### Share of As replaced by P required for a target mean nearest-neighbour distance in Al3Ga2InAs6 (Cm)

The target is a mean nearest-neighbour distance of 2.385 Å for Al3Ga2InAs6 (Cm), within 0.005 Å, and the setting to be found is the share of As replaced by P. All runs use PBEsol in VASP. The available settings are limited to 0, 33.3, 50, 75 and 100 %, and no runs are possible between or beyond them.

The search begins at 0 %. The result is 2.464 Å. The starting setting sat at the edge of what is available, and the value it produced is too high. That leaves only settings on one side. Running 50 % next gives 2.406 Å. A linear estimate from the last two runs puts the target at about 68 %. We run the nearest available setting, 75 %, and get 2.385 Å. This meets the tolerance, and no further runs are needed.